The task is to find the biaxial strain in the (0001) plane that brings the minimum direct gap of Y3AlO6 (R3) to 6.866 eV within 0.040 eV. I use HSE06@PBE in GPAW for each run. The geometries come from a prior relaxation with PBEsol. The settings available to me are -1.6, -0.8, 0, +0.8 and +1.6 %, and nothing in between.

Starting at 0 %, I get 6.481 eV.

Since the result is too low and a single run shows no direction, I add a run at -1.6 %. It yields 6.856 eV.

That is within tolerance: -1.6 % gives 6.856 eV. I made two runs to get here.